Calculations with r2SCAN in GPAW 26.7.0 are used to find which of 11 crystals of space group P3m1 that contain phosphorus has a lattice parameter a of 3.923 Å. Candidates are taken one by one, and a deviation of up to 0.040 Å is accepted.

The known mean atomic masses of the candidates are listed below.

| candidate | mean atomic mass (u) |
|---|---|
| Hg2PCl | 116.9 |
| InBP2 | 46.9 |
| VMoP2 | 52.2 |
| Cd2PCl | 72.8 |
| YGa7P8 | 51.5 |
| OsPbAsP | 125.8 |
| MgZnPI | 61.9 |
| Zn2PCl | 49.3 |
| AlB2P2N | 20.8 |
| Al3SbAsP | 51.4 |
| YGaP2 | 55.1 |

For crystals of space group P3m1 that contain phosphorus, earlier results show that the lattice parameter a is mostly larger where the mean atomic mass is higher. This helps in choosing which candidate to try. The first calculation, for Cd2PCl, gives 4.319 Å. Too high. The search moves to a lower mean atomic mass and takes InBP2 (46.9 u). Its result is 3.644 Å. A straight line through the last two results reaches the target at a mean atomic mass near 57.6 u. Next is YGaP2, closest at 55.1 u, which gives 4.124 Å. The last two results, on a straight line, point to a mean atomic mass of about 51.7 u. Among those left, YGa7P8 is closest with 51.5 u. Its result is 3.907 Å. The result meets the target value 3.923 Å. This crystal is the one sought, found after four runs.